# Target transverse speed of sound of InN (zinc blende): scan over share of In replaced by Ga

The task was to find the share of In replaced by Ga at which the transverse speed of sound of InN (zinc blende) reached 3.20 km/s, within 0.06 km/s. This was answered with calculations using PBE in the unnamed code. Only the settings 0, 25, 50, 75 and 100 % were accessible to the calculations.

The first run, at 75 %, gave 3.70 km/s.

This came out too high, but one run alone did not show the direction, so a second run followed at 25 %, giving 3.04 km/s.

The target lay between the results at 25 % and 75 %, so the next run was made at 50 %, between the two. It gave 3.35 km/s.

The target of 3.20 km/s lay between the results for 25 % and 50 %, but neither came within the tolerance. The closest was 50 %, with 3.35 km/s. A straight line between the two results reached the target at about 38 %.